## Which of the crystals of space group P3m1 has the wanted net spin moment per atom

The question is which of 11 crystals of space group P3m1 has a net spin moment per atom of 0.334 μB, within 0.080 μB. I calculate the net spin moment per atom with SCAN in VASP 6.6.1, one candidate at a time. The geometries are those relaxed with PBE, a separate step with another method.

The table below lists the density of states near the Fermi level of each candidate from earlier calculations.

```
candidate  DOS within 0.2 eV of the Fermi level (states/eV per atom)
TaCrN2                                                          0.38
YbMnCrBi2                                                       0.42
MnFe2Pt                                                         0.90
FeRhBiAs                                                        0.69
MnFe2Ni                                                         0.93
YScTi2O6                                                        0.36
TaCrCo                                                          0.77
TaCoRe                                                          0.70
FeNi                                                            0.82
NiCu2Pt                                                         0.55
Co2NCl                                                          0.95
```

I let earlier results for crystals of space group P3m1 guide the choice. In those, the net spin moment per atom is mostly larger where the density of states near the Fermi level is higher.

My first calculation is for FeNi and gives 1.713 μB.

Too high, so I move to a lower density of states near the Fermi level. YbMnCrBi2 has 0.42 states/eV per atom and comes out at 0.103 μB.

A straight line through the last two results puts the target at a density of states near the Fermi level of about 0.48 states/eV per atom. Of the crystals left, NiCu2Pt comes nearest (0.55 states/eV per atom), and it gives 0.285 μB.

This meets the target 0.334 μB within the tolerance, and the search ends with this crystal.